**The pressure at which Mg4GaCuO6 (P2/m) attains a chosen band gap**

Here the question is at which pressure the band gap of Mg4GaCuO6 (P2/m) comes to 0.404 eV (within 0.004 eV). Calculations with PBEsol in VASP provide the answer. Runs are available at 0, 2, 4 and 8 GPa and at no other settings.

The first run, at 0 GPa, gives 0.492 eV. Because the first run was already at a limit of the range and came out too high, the remaining choices all fall on one side. 2 GPa was next in line and produced 0.465 eV. From a straight line through the last pair of results, the target should be reached near 6.5 GPa. The nearest setting available to us is 8 GPa, and it yields 0.407 eV. This is close enough to 0.404 eV to satisfy the tolerance, and the search stops at this point.

We list the complete sequence of runs below, from first to last.

```
pressure (GPa),band gap (eV)
0,0.492
2,0.465
8,0.407
```